Among 9 films with (110) faces, the one sought has an electron affinity of 0.424 eV, allowing 0.100 eV. Its electron affinity is obtained candidate by candidate with PBE+D3(BJ) in SIESTA. All structures were first relaxed with PBEsol.

The table lists the band gap for each candidate, known from earlier calculations.

```json
[
  {"candidate": "C(110)", "crystal structure": "diamond", "film": "5.0 Å, H-capped", "band gap (eV)": 3.152},
  {"candidate": "In2AsP(110)", "crystal structure": "I-42d", "film": "6.3 Å", "band gap (eV)": 0.511},
  {"candidate": "GaAlN2(110)", "crystal structure": "P4/mmm", "film": "12.4 Å", "band gap (eV)": 0.908},
  {"candidate": "In5Sb3As2(110)", "crystal structure": "–", "film": "12 Å, As at the surface", "band gap (eV)": 0.550},
  {"candidate": "In5Sb3P2(110)", "crystal structure": "–", "film": "12 Å, P at the surface", "band gap (eV)": 0.399},
  {"candidate": "In5Bi2Sb3(110)", "crystal structure": "–", "film": "12 Å, Bi at the surface", "band gap (eV)": 0.599},
  {"candidate": "InSb(110)", "crystal structure": "–", "film": "12 Å, Sb at the surface", "band gap (eV)": 0.697},
  {"candidate": "KNaSe(110)", "crystal structure": "half-Heusler", "film": "5.2 Å", "band gap (eV)": 2.360},
  {"candidate": "MgCdSe2(110)", "crystal structure": "I-42d", "film": "8.5 Å", "band gap (eV)": 2.270}
]
```

In earlier results for films with (110) faces, crystals whose band gap is larger mostly had a smaller electron affinity. The search follows this rule within the family.

In5Sb3P2(110) comes first. Its electron affinity is 4.241 eV.

With the result too high, C(110) is chosen for its larger band gap of 3.152 eV. It returns 0.472 eV.

This is the crystal the search was looking for, found after two runs.